Selecting crystals that contain cobalt by maximum zone-centre phonon frequency without LO shift

Which of 15 crystals that contain cobalt has a maximum zone-centre phonon frequency without LO shift of 463.91 cm⁻¹, within 9.00 cm⁻¹? The maximum zone-centre phonon frequency without LO shift is calculated with SevenNet-l3i5 in SevenNet 0.13.0, one candidate at a time.

Known values of mean atomic mass for all candidates:

```
candidate              mean atomic mass (u)
MnCoNi6 (Pmm2)                         58.3
CoRuSi2 (P2_1)                         54.0
NbMnTlCo (F-43m)                      102.8
NbMnInCo (F-43m)                       80.4
CoRu (CsCl type)                       80.0
Al2CoRu (P4/mmm)                       53.5
HfCoAs (half-Heusler)                 104.1
FeCoNi (P2/m)                          57.8
CoPtSi (half-Heusler)                  94.0
MnFeCo6 (P4/mmm)                       58.0
Al6CoNiCu4 (P2/m)                      44.5
Al7Co4Pt (Pmmm)                        51.6
Co2NiRu3 (P4/mmm)                      80.0
Co2NiCuSn4 (C2/m)                      89.4
CoNiGe4 (R-3m)                         68.0
```

In earlier results for crystals that contain cobalt, those whose mean atomic mass is higher mostly have a lower maximum zone-centre phonon frequency without LO shift. The selection follows this rule, restricted to crystals that contain cobalt.

The first candidate is CoPtSi, with a maximum zone-centre phonon frequency without LO shift of 310.87 cm⁻¹. Below target, so a lower mean atomic mass is needed. MnCoNi6, at 58.3 u, gives 302.44 cm⁻¹. Contrary to the rule of thumb, MnCoNi6 moves the result away from the target, which shows that the mean atomic mass is not the only factor. The search continues. The next candidate, Al7Co4Pt, has a lower mean atomic mass of 51.6 u and gives 420.06 cm⁻¹. This is too low, so a crystal with a lower mean atomic mass is next: Al6CoNiCu4, with 44.5 u. It gives 460.39 cm⁻¹. Al6CoNiCu4 meets the target with 460.39 cm⁻¹, after four runs.